## Which biaxial strain in the (0001) plane gives In4CdP4S (R3m) the wanted volume per atom

I looked for the biaxial strain in the (0001) plane that brings the volume per atom of In4CdP4S (R3m) to 25.3 Å³, within 0.1 Å³, using HSE06 in VASP and trying one setting after another. Bear in mind that the calculations can be set up at -1, 0, +1 and +2 % and at no other settings.

To begin with I tried 0 %, which gave 25.7 Å³. The value so far was too high, and since stretching a crystal usually gives it more volume, the next setting had to lie on the side that corrects this. I chose -1 %, which gave 25.3 Å³. Since this lies within the tolerance, the search was complete after two runs.